**Search over the biaxial strain in the (001) plane for a desired minimum direct gap of ZrHf2S6 (C2/m)**

For ZrHf2S6 (C2/m), the aim is a minimum direct gap of 0.81 eV within 0.03 eV. The biaxial strain in the (001) plane is varied, and each setting is calculated with PBE+D3(BJ) in the unnamed plane-wave code. The calculations are restricted to the following settings: -4.5, -3, -1.5 and 0 %.

A first calculation at 0 % gives a value of 0.89 eV.
With the first run at the extreme setting and its value too high, there is no room to move outward. The search proceeds with −1.5 % and obtains 0.76 eV.
No setting among those available is within the tolerance. The results for the neighbouring settings −1.5 % and 0 % enclose the target of 0.81 eV, and the nearer one is −1.5 % with 0.76 eV. If the result varies linearly between them, the target corresponds to about −0.9 %.